# Search over pressure for a chosen change in volume per atom in MgO (P6_3/mmc)

This section records a search for the pressure that brings the change in volume per atom of MgO (P6_3/mmc) to -5.10 %, with a tolerance of 0.30 %. All runs use r2SCAN in the unnamed plane-wave code. Calculations are available only at the following settings: 4, 8, 12 and 16 GPa.

The first run, at 16 GPa, gives -9.15 %. With the first value too low at an end of the available range, all remaining settings lie on one side of it. Next comes 8 GPa, at which the result is -5.11 %. This value is acceptable, being within the tolerance, and the search concludes with two runs in all.